For Sr3Ta2O8 (R-3m), the strain along [1-100] under uniaxial stress is sought at which the volume per atom equals 16.33 Å³ within 0.02 Å³. The search uses MACE-MPA-0 as implemented in MACE 0.3.16. The available runs are restricted to -2, -1, 0, +1 and +2 %.

Run one is made at -1 % and gives 16.40 Å³.

The value so far is too high. Since stretching a crystal usually gives it more volume, the next setting lies on the side this indicates, and -2 % gives 16.32 Å³.

This is within tolerance of the target, so the search ends here.